This search covers 11 films that contain iron. The target is a net spin moment per atom of 1.57 μB, with a tolerance of 0.08 μB, and I calculate the candidates singly with PBEsol in Quantum ESPRESSO. Earlier calculations already provide the density of states near the Fermi level of each candidate. I list these values here.

| candidate | crystal structure | film | DOS within 0.2 eV of the Fermi level (states/eV per atom) |
|---|---|---|---|
| TlFeNiS2(100) | I-4m2 | 3.7 Å | 0.9 |
| MnFe3NiPt(110) | P4mm | 3.6 Å | 1.1 |
| FeSiGe(010) | Ima2 | 11.4 Å | 0.5 |
| VAlFeCo(110) | F-43m | 4.0 Å | 0.9 |
| AlFe2Co(110) | P4/mmm | 7.7 Å | 1.0 |
| AlGa2Fe4(001) | – | 10 Å, Ga at the surface | 0.7 |
| Fe13Mo2(111) | – | 12 Å, Mo at the surface | 0.8 |
| FeF2(001) | rutile | 4.2 Å | 0.5 |
| FeNiPd(010) | Imm2 | 3.5 Å | 1.3 |
| CrAl2FeGe2(001) | P-4m2 | 5.7 Å | 0.7 |
| MnFe2Co2(001) | C2/m | 8.9 Å | 1.1 |

To choose the next candidate, I relied on earlier results for films that contain iron: in these, a higher density of states near the Fermi level mostly comes with a larger net spin moment per atom.

1. First I calculated MnFe3NiPt(110), and the net spin moment per atom is 2.32 μB.
2. Since the result is too high, I moved to VAlFeCo(110), whose density of states near the Fermi level is lower at 0.9 states/eV per atom. The result is 0.00 μB.
3. Drawing a straight line through the two latest results suggests a density of states near the Fermi level of roughly 1.0 states/eV per atom. The closest remaining crystal is AlFe2Co(110), at 1.0 states/eV per atom, which yields 1.54 μB.

With this result, I have found the crystal I was looking for, after three runs.